**Searching crystals of space group P-43m that contain selenium for a target static permittivity**

Among 11 crystals of space group P-43m that contain selenium, one with a static permittivity of 8.1 is sought. The tolerance is 0.1. Candidates are calculated one after the other with PBEsol in VASP.

Earlier calculations supply the minimum direct gap. The table gives it for every candidate.

| candidate | minimum direct gap (eV) |
|---|---|
| Mg4TeSe3 | 2.0 |
| NbAg3Se4 | 1.8 |
| Na3CaLuSe4 | 2.5 |
| NbCu3Se4 | 1.8 |
| Zn4SeS3 | 1.8 |
| K4TiSe4 | 2.2 |
| Be4Te3Se | 1.8 |
| Zn4Se3S | 1.4 |
| Be4TeSe3 | 1.9 |
| Be4Se3O | 1.5 |
| BaNa3LuSe4 | 2.4 |

Earlier results for crystals of space group P-43m that contain selenium show a trend. Those with a larger minimum direct gap mostly have a lower static permittivity. This guides the choice. The rule applies only to crystals of space group P-43m that contain selenium.

The search starts with Na3CaLuSe4. The result is 7.5.

The result is below the target. So a crystal with a smaller minimum direct gap comes next: BaNa3LuSe4, at 2.4 eV. It yields 7.6.

The last two results suggest, on a straight line, a minimum direct gap of about 1.9 eV. The nearest candidate still open is Be4TeSe3 (1.9 eV). Its result is 8.1.

This is the crystal sought. The search is complete.